**Finding the pressure that gives GaN (zinc blende) a target band gap**

I searched for the pressure that gives GaN (zinc blende) a band gap of 2.21 eV, accepting a deviation of 0.01 eV. All runs used r2SCAN with the unnamed code. The available settings are limited to -2, -1, 0, 0.3, 0.7, 1.5, 3, 5, 7.5 and 10 GPa, so the answer has to be taken from among these.

At 0 GPa, the calculation gives 2.17 eV. Because the result is too low and the trend is not yet known, I ran a second calculation at 0.3 GPa. The result was 2.18 eV. Linearly, the target would be reached at about 1.20 GPa. The nearest setting available is 1.5 GPa, and it yields 2.22 eV. This lies within the tolerance, so the search ends here.